At what pressure does K4NaCl5 (I4/m) reach a band gap of 5.9 eV, within 0.1 eV? I worked it out with PBE calculations in Quantum ESPRESSO. Runs are only possible at 0, 2, 4 and 8 GPa, so I'll stick to those.

At 0 GPa the first calculation gives 5.0 eV. A run at one limit of the range gave a value that is too low. The search can only move inward from there. Next comes 2 GPa, with a result of 5.3 eV.

Right direction, not far enough. Going on to 4 GPa gives 5.5 eV. Linearly, the last two runs point to about 8.0 GPa. I used 8 GPa, the nearest available setting, which comes out at 5.9 eV. That meets the target within the tolerance, after four runs.